We are looking for a crystal with a formation energy of -0.312 eV/atom, give or take 0.030 eV/atom, among 10 crystals that contain silicon. Each candidate is calculated in turn with PBEsol, using GPAW 26.7.0. Values of volume per atom already calculated for the candidates:

| candidate | volume per atom (Å³) |
|---|---|
| ZrTiSi4 (Amm2) | 15.16 |
| Pd3Pt2Si3Ge2 (P3m1) | 16.65 |
| Si2Ge3Pb2C (Pm) | 22.60 |
| TaVSiC (R3m) | 12.68 |
| ZnSiN2 (P3m1) | 10.46 |
| CaVSi (P4/nmm) | 19.79 |
| Nb4ZnAl6Ag2Si3 (Pmm2) | 15.50 |
| SiGeSn2 (P-4m2) | 27.68 |
| Ta2MoSi6 (C222) | 14.01 |
| NiPtSiGe (Pmn2_1) | 14.15 |

For crystals that contain silicon, earlier data show a higher formation energy mostly accompanying a larger volume per atom. That trend informs which candidate comes next. First up is Ta2MoSi6, which gives -0.559 eV/atom. As the result is below the target, the next candidate should have a larger volume per atom. Pd3Pt2Si3Ge2, at 16.65 Å³, comes out at -0.232 eV/atom. On a straight line through the last two results, the target would lie at a volume per atom of roughly 16.00 Å³. Among the remaining candidates Nb4ZnAl6Ag2Si3 comes closest, with 15.50 Å³. It gives -0.322 eV/atom. This crystal is the one sought, and the search ends.